Locating a target band gap for K2TaNbO6 (Pm) by varying the strain along [001] under uniaxial stress

The question is at which strain along [001] under uniaxial stress the band gap of K2TaNbO6 (Pm) reaches 1.749 eV, to within 0.010 eV. Calculations with GPAW at the PBEsol level are used to answer it. Calculations are, however, available only at 0, +1.5, +3 and +4.5 %, so the answer must be drawn from these settings alone.

A first calculation at +1.5 % produces 1.825 eV. To learn how the value responds, a second calculation is carried out at +4.5 %, the first having come out too high. It yields 1.654 eV. On a linear estimate, the target should be met at approximately +2.8 %. The closest setting on offer is +3 %, and there the result is 1.743 eV. As this is within the tolerance of the target, the search is complete, having required three runs in all.

The calculations just described are summarised, run by run and in the order performed, in the following table.

```
strain (%)  band gap (eV)
1.5                 1.825
4.5                 1.654
3                   1.743
```